Here the question is which of 9 crystals of space group P2/m that contain nitrogen gives a net spin moment per atom of 0.518 μB. A deviation of 0.020 μB is allowed. The net spin moment per atom is calculated candidate by candidate, using PBE in Quantum ESPRESSO.

We start from known values. Earlier calculations give the density of states near the Fermi level of all candidates, listed here.

| candidate | DOS within 0.2 eV of the Fermi level (states/eV per atom) |
|---|---|
| HfCr2AlN4 | 0.18 |
| MnMo3N4 | 0.58 |
| NbCrMo2N4 | 0.53 |
| HfTiCr2N4 | 0.26 |
| Hf2TiVN4 | 0.39 |
| HfTi2VN4 | 0.43 |
| Hf2TiCrN4 | 0.41 |
| ZrHfCr2N4 | 0.23 |
| FeMo3N4 | 0.59 |

Among crystals of space group P2/m that contain nitrogen, a higher density of states near the Fermi level mostly goes with a smaller net spin moment per atom. Earlier results show this. We use it to pick the next candidate.

The search begins with NbCrMo2N4. The net spin moment per atom is 0.080 μB.

Too low. The next candidate needs a lower density of states near the Fermi level. That is ZrHfCr2N4, at 0.23 states/eV per atom. Its result is 0.508 μB.

The search ends here. This crystal is the one sought.